### Finding the biaxial strain in the (0001) plane that gives TiTa8AlC6 (P-6m2) a wanted maximum atomic spin moment

This entry determines, by PBEsol calculations in GPAW, the biaxial strain in the (0001) plane at which TiTa8AlC6 (P-6m2) attains a maximum atomic spin moment of 0.10 μB within 0.01 μB. I can only run calculations at the following settings: -1.2, 0, +1.2 and +2.4 %.

A first calculation at 0 % yields 0.20 μB.

That is too high, and one run does not show which way to go, so I make a second run at +2.4 %. It gives 0.10 μB. This is within the tolerance, so I stop here.